Which of 12 crystals that contain oxygen reaches a volume per atom of 11.13 Å³, within 0.30 Å³? To answer this, I computed the volume per atom of one candidate at a time with rVV10 in VASP.

For all candidates the mean atomic mass is available beforehand. I list it in the following table.

\begin{tabular}{lr}
\hline
candidate & mean atomic mass (u) \\
\hline
Pb2SeO (P-4m2) & 127 \\
NbPb2BiO6 (Pmm2) & 81 \\
CuSnO2 (Cm) & 54 \\
BaCaRuBO6 (F-43m) & 39 \\
BaMoGeO6 (P312) & 45 \\
CO2 (rutile) & 15 \\
MgSn3O4 (Amm2) & 56 \\
GePbO2 (P4/nmm) & 78 \\
ScAlGaInO6 (R3) & 35 \\
ScAuO2 (P4/mmm) & 68 \\
MnH2O2 (C2/m) & 18 \\
SnO (Pmn2\_1) & 67 \\
\hline
\end{tabular}

I chose candidates using a trend seen in earlier results for crystals that contain oxygen: those with a higher mean atomic mass mostly also have a larger volume per atom. My first calculation was for ScAuO2, giving 14.81 Å³. The value exceeds the target. I therefore chose a candidate with a lower mean atomic mass, namely BaMoGeO6 (45 u), and obtained 15.02 Å³. The calculation for BaMoGeO6 departs from the rule of thumb, moving away from the target. Other factors besides the mean atomic mass evidently play a role. I proceeded with the search. Since the result is above the target, the next candidate was MnH2O2, with a lower mean atomic mass of 18 u. This gave 8.96 Å³. A straight line through the last two results puts the target at a mean atomic mass of about 28 u. Of the remaining candidates, ScAlGaInO6 comes closest, at 35 u, and it gave 11.03 Å³. This matches the target of 11.13 Å³ within the tolerance, so the search ended here after four runs.